Which pressure brings the volume per atom of Mg2Cd4Te3Se3 (P3m1) to 28.858 Å³, within 0.200 Å³? The answer is sought with PET-OMAD-S in UPET. Calculations are available only at the following settings: 0, 1.5, 3 and 6 GPa.

We start at 0 GPa and obtain 30.632 Å³. So far the result is too high. It is known that pressure lowers the volume per atom. The search therefore continues with 1.5 GPa and obtains 29.645 Å³. The linear estimate from the last two runs is about 2.7 GPa. We take 3 GPa, the nearest setting available, and obtain 28.811 Å³. With this value inside the tolerance, no further runs are needed.